We want the strain along [110] under uniaxial stress at which Fe (bcc) has a volume per atom of 11.506 Å³, within 0.010 Å³. The calculations for this are done with PET-OMat-S in UPET. For this question, the runs are limited to 0, +0.75, +1.5 and +2.25 %. Other settings cannot be computed here.

Our first run is at +0.75 %. It gives 11.435 Å³.
So far the value is too low. Here some physics helps: stretching a crystal usually gives it more volume. Following that, we try +1.5 % and get 11.486 Å³.
The last step went the right way but not far enough, so we go further, to +2.25 %. This gives 11.540 Å³.
No setting hits the target of 11.506 Å³. It falls between the results for +1.5 % and +2.25 %, which sit next to each other, yet both miss by more than the tolerance. The nearest result comes from +1.5 %: 11.486 Å³. Drawing a straight line between the two gives an estimate of about +1.78 %.